Using MACE-MPA-0 in MACE 0.3.16, we look for the share of C replaced by Si at which the lattice parameter a of C (diamond) equals 5.51 Å to within 0.09 Å. The choice is limited to 0, 50, 87.5 and 100 %. Runs at other settings are not possible.

Our starting point is 87.5 %, which gives 5.18 Å.
The value is below the target. With only one point we cannot tell the direction, so we try 100 % next and get 5.47 Å.
With this result inside the tolerance, the search is complete. It took two runs in total.